I look for the biaxial strain in the (001) plane at which the in-plane stress of Ba2ZrTiO6 (P4/mmm) comes to 3.303 GPa, within 0.800 GPa, using MACE-MPA-0 in MACE. The available settings are -2.4, -1.2, +1.2 and +2.4 %, and I have no runs between them.

The first run, at -1.2 %, gives -4.019 GPa.

So far the result is too low, and more stretching needs more tensile stress. I therefore tried +2.4 % next and got 6.545 GPa.

A linear estimate gives about +1.3 %. The nearest setting to that is +1.2 %, where the result is 3.480 GPa.

With this, the search is done. The result is within the tolerance, and it took three runs.